The lattice parameter c of crystals of space group Ama2 that contain arsenic and the search for a wanted value

Among 9 crystals of space group Ama2 that contain arsenic, the task is to identify a crystal whose lattice parameter c equals 11.979 Å within 0.020 Å. Each candidate in turn is calculated with r2SCAN in VASP.

For all candidates the mean atomic mass is available in advance, as shown below.

\begin{tabular}{lr}
\hline
candidate & mean atomic mass (u) \\
\hline
MgGa2SiAs4 & 61.4 \\
ZnSiAs2 & 60.8 \\
MgZnSn2As4 & 78.3 \\
ZnSnAs2 & 83.5 \\
Cd2SiSnAs4 & 83.9 \\
Zn2GeSnAs4 & 77.7 \\
Zn2SnPbAs4 & 94.5 \\
Zn2SiSnAs4 & 72.2 \\
Al2Ga2SbAs2P & 62.0 \\
\hline
\end{tabular}

Earlier results suggest a useful rule for crystals of space group Ama2 that contain arsenic: where the mean atomic mass is higher, the lattice parameter c is mostly larger as well. The search followed this rule in choosing candidates.

The search begins with MgGa2SiAs4, for which the calculation gives 11.540 Å.

Since the result lies below the target, the next candidate should have a higher mean atomic mass. This is MgZnSn2As4, with 78.3 u, and its calculation gives 11.970 Å.

This crystal is therefore the one that was sought, found after two runs.